**Finding a target density among crystals of the Cu3Au type**

Question: which of these 10 crystals of the Cu3Au type reaches a density of 12.951 g/cm³, within 0.500 g/cm³? We answer it with optB86b-vdW in VASP 6.6.1, one candidate per run.

For every candidate, the mean atomic mass is known in advance. Here it is.

```
candidate  mean atomic mass (u)
TaW3                     183.12
ScGa3                     63.53
LuIn3                    129.86
FePt3                    160.27
ScIr3                    155.40
ScIn3                     97.35
Rh3Ru                    102.45
Cu3Pd                     74.26
ScAl3                     31.48
YSn3                     111.26
```

For crystals of the Cu3Au type, earlier results show that a higher mean atomic mass mostly goes with a higher density. We use this to pick the next candidate.

Candidate 1 is YSn3. We get a density of 7.187 g/cm³. The result is too low, so we go to a higher mean atomic mass. The next candidate is FePt3 (mean atomic mass 160.27 u). We get 18.131 g/cm³. We draw a straight line through the last two results. It points to a mean atomic mass of about 137.07 u. The closest remaining crystal is LuIn3 (129.86 u). Its result is 9.083 g/cm³. A straight line through the last two results reaches the target at a mean atomic mass of about 142.86 u. The nearest remaining candidate is ScIr3, with 155.40 u. We get 17.066 g/cm³. The target was 12.951 g/cm³. Based on the results and the rule behind the search, the mean atomic mass of the wanted crystal should lie between 129.86 u and 155.40 u. No candidate left to try has a mean atomic mass there. The nearest value came from LuIn3: 9.083 g/cm³.